The aim is to find the strain along [110] under uniaxial stress for which Ga4AsP3 (P-43m) has a mean nearest-neighbour distance of 2.3834 Å, with a tolerance of 0.0010 Å. Each run is a calculation with PBE in VASP 6.6.1. Keep in mind that runs exist for -2.4, -1.2, 0, +1.2 and +2.4 % only.

A first calculation at 0 % yields 2.4021 Å. At this point the result is too high. It is known that stretching a crystal usually moves its atoms apart. The search therefore continues with −1.2 %, and the value becomes 2.3921 Å. A straight line through the two latest points meets the target at roughly −2.2 %, so the next run is at the nearest available setting, −2.4 %. It yields 2.3828 Å. Since this is within the tolerance, the search is complete.